For ZrB2 (P6/mmm), I look for the pressure that brings the minimum optical phonon frequency to 467.69 cm⁻¹, with a tolerance of 1.00 cm⁻¹. Each run is a PBEsol calculation in VASP. I can only run the calculation at the following settings: 0, 2.5, 5, 7.5 and 10 GPa.

I start with a run at 0 GPa and obtain 461.86 cm⁻¹.
The first run sat at one end of the available settings and fell short. That leaves me settings on one side only. The next is 2.5 GPa, and it gives 468.07 cm⁻¹.
This result lies within the tolerance of the target value, so no further run is needed.
An interpolation between the runs suggests that exactly 467.69 cm⁻¹ corresponds to about 2.35 GPa.